The aim is to find the thickness of a film with (110) faces at which BP (zinc blende) has an ionisation energy of 6.222 eV, to within 0.020 eV. Calculations use HSE06@PBE in GPAW. The geometries used here come from a prior PBE relaxation. Runs are possible only at 6.4, 11.3, 16.1 and 20.9 Å.

At 20.9 Å, the first run gives 5.897 eV.
The starting setting was at the edge of the range, and its value is too low. So the search can only move one way. Next is 16.1 Å, with a result of 5.918 eV.
We go further in the same direction, to 11.3 Å. The result is 5.987 eV.
The step helped but was not enough. A run further on, at 6.4 Å, gives 6.211 eV.
This value is within the tolerance of the target. The search took four runs in total.